Among 9 crystals that contain gallium, I searched for one with a formation energy within 0.100 eV/atom of -2.480 eV/atom, calculating the candidates one at a time with r2SCAN in VASP.

The table below gives the known mean atomic mass of every candidate.

| candidate | mean atomic mass (u) |
|---|---|
| Al3Ga6In2SbP12 (C2) | 50.93 |
| GaIn4N5 (I-4) | 59.90 |
| Ga2BAs3 (P3m1) | 62.50 |
| Sc2AlGaO6 (Cm) | 28.26 |
| Sc6GaInN8 (C2) | 35.40 |
| AlGaIn2N4 (Ama2) | 47.80 |
| Al2GaInP4 (Pm) | 45.30 |
| Ga2BiSb (P-4m2) | 117.55 |
| GaIn3P4 (Pm-3m) | 67.26 |

For crystals that contain gallium, earlier results indicate that a higher mean atomic mass mostly goes with a higher formation energy, and I chose the candidates with this in mind. The first candidate is GaIn3P4, and its formation energy comes out as -0.042 eV/atom. That is too high, so I turned next to a crystal with a lower mean atomic mass: Sc2AlGaO6, whose mean atomic mass is 28.26 u. It gives -3.193 eV/atom. The linear estimate from the last two results is a mean atomic mass of about 37.08 u. Among the remaining crystals, Sc6GaInN8 with 35.40 u is nearest, and its result is -1.637 eV/atom. After three runs, the search ends without a match. From the results so far and the rule that guided the search, I expected the wanted crystal to have a mean atomic mass between 28.26 u and 35.40 u, but none of the untried candidates falls in that range. The closest result was that of Sc2AlGaO6, at -3.193 eV/atom.